Problem: at which pressure does the lattice parameter a of BaAl2SnO6 (P4/mmm) reach 3.7169 Å, within 0.0040 Å? Calculations with LDA in SIESTA answer this. Admissible settings: 0, 4, 8 and 12 GPa. No intermediate values can be computed.

First run: 8 GPa, result 3.7247 Å. The value so far is too high. Since pressure usually shortens the lattice parameters, the next run uses 12 GPa. It gives 3.7031 Å. Between 8 GPa and 12 GPa there is no further setting, and the target 3.7169 Å falls between their results. Neither is within the tolerance. The best available setting is 8 GPa, which gives 3.7247 Å. Interpolating linearly gives an estimate of about 9.4 GPa.